### Candidates for a given band gap from crystals that contain aluminium

We look for a crystal among 12 crystals that contain aluminium whose band gap is 2.9 eV, to within 0.1 eV. Each candidate is calculated in turn, using r2SCAN in VASP. All calculations start from structures that PBEsol had already relaxed.

Each candidate's mean atomic mass is already known. The table below shows these values.

| candidate | structure | mean atomic mass (u) |
|---|---|---|
| LiAl2Ru | Heusler | 40.5 |
| CdAl2O4 | Imma | 32.9 |
| Al3AsP2 | Imm2 | 36.3 |
| AlInB4N6 | Cm | 22.4 |
| La2ScAlO6 | P-6m2 | 44.6 |
| Al5NiCu | R3m | 36.7 |
| ScAl3N4 | P3m1 | 22.7 |
| Al8Co3Cu3Pt2 | Pmm2 | 60.8 |
| AlBiO3 | R3m | 56.8 |
| ZrZnAl2N4 | Pm | 33.3 |
| Hf3Ta3Al6C10 | P-3m1 | 61.8 |
| AlCu | R-3m | 45.3 |

Within crystals that contain aluminium, the mean atomic masses and band gaps from earlier results mostly move in opposite directions. A higher mean atomic mass thus points to a smaller band gap. This guides which candidate is tried next. The search begins with Al8Co3Cu3Pt2, which gives a band gap of 0.0 eV. The target is higher than this result. A candidate with a lower mean atomic mass is therefore chosen. Al5NiCu, at 36.7 u, gives 0.0 eV. The value is below the target. The next candidate needs a lower mean atomic mass. AlInB4N6 has 22.4 u and gives 3.4 eV. A straight line through the last two results puts the target at a mean atomic mass of about 24.5 u. Of the crystals left, ScAl3N4 comes nearest with 22.7 u, and it gives 3.5 eV. ScAl3N4 does not follow the rule of thumb. Its result lies further from the target, so other factors besides mean atomic mass matter. Since the value exceeds the target, the next candidate has a higher mean atomic mass. This is ZrZnAl2N4 (33.3 u), which yields 2.9 eV. This crystal fulfils the target of 2.9 eV. The search is complete.